## Finding a crystal with a chosen Young's modulus among crystals of space group Amm2

The search covers 11 crystals of space group Amm2. Its aim is a Young's modulus of 47 GPa, within 4 GPa. Each step is one calculation with PBE in VASP.

Each candidate has a volume per atom from earlier calculations. These values are collected in the table.

```
candidate	volume per atom (Å³)
Al4SbP3	23.0
YbZrSi2	19.9
Na4Au2SbAs	24.8
TaW2CN2	10.6
CdHg3SeS3	27.7
Cu4SeS	17.8
Pd5PtSi3	14.5
Al4AsP3	21.5
Al4BiP3	23.5
Mg4TeS3	25.6
Al4Sb3As	28.5
```

The choice of candidate follows a rule for crystals of space group Amm2. In earlier results, a larger volume per atom mostly came with a lower Young's modulus.

Candidate one is Al4AsP3. The calculated value is 114 GPa. The target is lower. Hence Al4BiP3 is tried, whose volume per atom is larger at 23.5 Å³. Its value is 93 GPa. The linear estimate from the last two results is a volume per atom of roughly 27.9 Å³. CdHg3SeS3, with 27.7 Å³, is the closest of those left, and its result is 42 GPa. The target is higher. Hence Mg4TeS3 is tried, whose volume per atom is smaller at 25.6 Å³. Its value is 46 GPa. This crystal is the one that was looked for.